This run series determines the biaxial strain in the (110) plane at which the minimum optical phonon frequency of InP (zinc blende) reaches 326 cm⁻¹, within 2 cm⁻¹. Each run is a Vashishta calculation in LAMMPS. The available settings are limited to -2, -1, +1 and +2 %.

A first calculation is made at -2 %. It returns 333 cm⁻¹.

An extreme setting was used first. Its result is too high. This leaves the settings on one side only. The workflow selects -1 % from them and obtains 327 cm⁻¹.

The result matches the target of 326 cm⁻¹ within the tolerance. No further runs are needed.